**Finding a wanted band gap among crystals of three elements**

Which of 15 crystals of three elements reaches a band gap of 3.6 eV, within 0.1 eV? PBEsol+U calculations in SIESTA 5.4.2 test one candidate at a time. The geometries used here were relaxed with r2SCAN beforehand. Known mean atomic mass of the candidates:

\begin{tabular}{lrr}
\hline
candidate & structure & mean atomic mass (u) \\
\hline
TiSiO4 & P-3m1 & 23 \\
CdTiO3 & R3c & 42 \\
La4NiO8 & Cmmm & 57 \\
NiSnO3 & R-3 & 45 \\
Ba3Mn2O8 & R-3m & 50 \\
HfTiO4 & P2\_1/m & 48 \\
SrTiO3 & R3c & 37 \\
Hf2N2O & I4/mmm & 80 \\
CoSnO3 & R-3 & 45 \\
La4PdO8 & Cmmm & 61 \\
SnSiO4 & P-3m1 & 35 \\
CaCrO4 & I4\_1/amd & 26 \\
CaTiO3 & I4/mcm & 27 \\
GeCO4 & F-43m & 25 \\
BiVO4 & I4\_1/a & 54 \\
\hline
\end{tabular}

The choice is guided by earlier results for crystals of three elements: a higher mean atomic mass has mostly come with a smaller band gap. NiSnO3 comes first. Its band gap is 1.8 eV. To go up, the next choice is TiSiO4, whose mean atomic mass of 23 u is lower. It gives 3.6 eV. The result meets the target of 3.6 eV, which ends the search with this crystal.